### Strain along [001] under uniaxial stress and the minimum direct gap of AlAs (zinc blende)

PBEsol calculations in Quantum ESPRESSO locate the strain along [001] under uniaxial stress that gives AlAs (zinc blende) a minimum direct gap of 1.61 eV, within 0.01 eV. We can run calculations only at 0, +1.5, +3 and +4.5 %.

The first run, at +3 %, gives 1.71 eV. With the value too high and only one run done, we test +1.5 % to find the direction. It returns 1.79 eV. From the last two runs, a linear estimate gives about +4.9 %. The closest setting is +4.5 %, and it gives 1.61 eV. This is close enough to 1.61 eV to meet the tolerance, so no further runs follow.